**A target effective hole mass among single layers**

The target is an effective hole mass of 1.1 mₑ, with a tolerance of 0.1 mₑ. We compute candidates from 11 single layers one after the other, using PBE in FLEUR MaX-R8.1. Before these calculations, we relax the crystal structures with PBEsol. Before the search starts, we list the minimum direct gap of each candidate from earlier calculations.

<table>
<tr><th>candidate</th><th>minimum direct gap (eV)</th></tr>
<tr><td>LiBiCl4</td><td>3.20</td></tr>
<tr><td>PbI2</td><td>2.91</td></tr>
<tr><td>MoSe2</td><td>1.58</td></tr>
<tr><td>PbIBr</td><td>3.08</td></tr>
<tr><td>GaBCO</td><td>1.43</td></tr>
<tr><td>PbCl2</td><td>3.70</td></tr>
<tr><td>ScBCO</td><td>0.48</td></tr>
<tr><td>NaBiCl4</td><td>3.08</td></tr>
<tr><td>InBCO</td><td>0.81</td></tr>
<tr><td>KBiCl4</td><td>2.93</td></tr>
<tr><td>SrIBr</td><td>4.56</td></tr>
</table>

The choice follows a trend seen in earlier results for single layers. Those with a larger minimum direct gap mostly also have a larger effective hole mass. We begin with InBCO and find 0.4 mₑ. The result lies below the target. We move to a larger minimum direct gap and choose MoSe2 (1.58 eV), which yields 0.6 mₑ. From a linear estimate through the last two points, the target lies at a minimum direct gap of about 3.51 eV. PbCl2, at 3.70 eV, comes closest and returns 1.9 mₑ. To lower the result, we pick PbI2, whose minimum direct gap is smaller at 2.91 eV. The calculation gives 1.1 mₑ. With its value inside the tolerance around the target of 1.1 mₑ, this crystal completes the search after four runs.